Matching a required electron affinity within films with (11-20) faces

There are 8 films with (11-20) faces to choose from, and the goal is an electron affinity of 3.758 eV within 0.100 eV. Candidates are calculated in turn with vdW-DF-cx in SIESTA.

Here is the band gap of each candidate, taken from earlier calculations:

```
candidate,crystal structure,film,band gap (eV)
Al2CuAgO4(11-20),P-6m2,7.3 Å,1.11
LiAgCl2(11-20),R3m,8.0 Å,2.99
GaInTe2(11-20),R-3m,4.3 Å,0.66
KCaCO3F(11-20),P-6m2,12.9 Å,4.35
InGaZnO4(11-20),R3m,4.9 Å,1.02
LiCl(11-20),wurtzite,5.9 Å,5.98
InCuO2(11-20),R3m,3.5 Å,0.64
SrCd2SbP(11-20),P3m1,9.0 Å,0.57
```

Among films with (11-20) faces, a larger band gap has mostly gone with a smaller electron affinity in earlier results, so the next candidate is chosen accordingly.

The first candidate is InCuO2(11-20), with an electron affinity of 4.493 eV. The last result lies above the target. Going to a larger band gap, the choice is InGaZnO4(11-20) with 1.02 eV, giving 4.721 eV. This run on InGaZnO4(11-20) did not follow the expected trend, so the band gap is not the only thing that counts. The search continues. To bring the value down, the next candidate has a larger band gap: LiAgCl2(11-20) (2.99 eV). The result is 3.781 eV. The value is acceptably close to 3.758 eV, which makes this crystal the answer.